We seek the strain along [001] under uniaxial stress at which WMoO6 (P4cc) has a volume per atom of 13.54 Å³. A deviation of 0.01 Å³ is accepted. The volume per atom is calculated with PBEsol, using VASP. Only the settings -1.5, -0.75, 0, +0.75 and +1.5 % can be computed. Values between them are not available.

We begin at 0 %. The result is 13.47 Å³. So far the result is too low. It is known that stretching a crystal usually gives it more volume. The search therefore moves to +1.5 %. The value there is 13.61 Å³. A straight line through the two latest results suggests about +0.75 %. Since +0.75 % is the nearest setting, we run there. It gives 13.54 Å³. This is within the tolerance. No further run is needed.